The aim is to identify which of 13 crystals that contain gallium has a formation energy of -1.01 eV/atom, to within 0.08 eV/atom. The formation energy is calculated with PBEsol in Quantum ESPRESSO, one candidate at a time.

The mean atomic mass of each candidate is already known and is listed in the following table.

```
candidate            mean atomic mass (u)
Ga2In3Sb3As2 (Imm2)                  99.9
YScGa2N4 (Pm)                        41.2
YScGaN3 (Imm2)                       40.9
Ga2In5Sb7 (R3m)                     111.8
YSc2Ga3N6 (Pm)                       39.3
KGaSe2 (I-42d)                       66.7
GaBSbP (R3m)                         58.3
Li2AlGaO4 (C2/m)                     21.8
GaCuSn2O6 (Pmm2)                     46.7
GaBAsN (Pmm2)                        42.4
GaIn2SbN2 (Imm2)                     74.9
AlGa2InBi2As2 (Pm)                  106.1
ScAlGa2In4O12 (P1)                   43.1
```

In selecting candidates, use is made of the observation, based on earlier results for crystals that contain gallium, that a higher mean atomic mass is mostly associated with a higher formation energy.

The first candidate is Ga2In5Sb7, with a formation energy of -0.07 eV/atom.

The result is above the target, which points to a crystal with a lower mean atomic mass. For GaIn2SbN2, with a mean atomic mass of 74.9 u, the value obtained is 0.04 eV/atom.

Against the expected tendency, GaIn2SbN2 takes the value further from the target. Evidently, the mean atomic mass does not determine the outcome on its own. To lower the result, a candidate with a lower mean atomic mass is selected, namely YSc2Ga3N6 (39.3 u). It yields -1.03 eV/atom.

The result matches the target of -1.01 eV/atom within the tolerance, so this crystal is identified as the one sought.